Sr2ZrRuO6 (P4/mmm): finding the strain along [001] under uniaxial stress that gives a chosen volume per atom

Which strain along [001] under uniaxial stress puts the volume per atom of Sr2ZrRuO6 (P4/mmm) at 13.576 Å³, within 0.008 Å³? Calculations with SevenNet-l3i5 in SevenNet settle it. Runs are only available at -1.5, -1, -0.5 and 0 %.

At 0 % the result is 13.638 Å³. Stretching a crystal usually gives it more volume. With the current value too high, that points to -1 %, and the run there gives 13.562 Å³.

Since the target falls between -1 % and 0 %, I tried -0.5 % in between and got 13.600 Å³. So the search ends without a match. Between neighbouring settings -1 % and -0.5 % the result passes 13.576 Å³, but neither is close enough. Best is -1 %, giving 13.562 Å³. Interpolating linearly, 13.576 Å³ would be reached at about -0.82 %.